## Dependence of the minimum direct gap of YScN2 (P4/mmm) on thickness of a film with (110) faces

The question addressed here is at which thickness of a film with (110) faces the minimum direct gap of YScN2 (P4/mmm) reaches 1.16 eV, within 0.01 eV. It is answered by HSE06 calculations in VASP 6.6.1. All values refer to crystal structures that had been relaxed with PBE in an earlier step. Within the present scheme, calculations are possible exclusively at 4.7, 7.1, 9.5 and 11.8 Å.

Starting at 9.5 Å, the calculation returns 1.14 eV. The value falls short of the target. Since one run does not indicate the direction of change, a second calculation is made at 11.8 Å. It gives 1.07 eV. The change moved the value away from the target. The next run is therefore made on the other side, at 4.7 Å, and yields 1.47 eV. As the runs at 4.7 Å and 9.5 Å lie on either side of the target, the setting 7.1 Å between them is tried next and gives 1.16 eV. The result is within the tolerance, so the search is complete after four runs.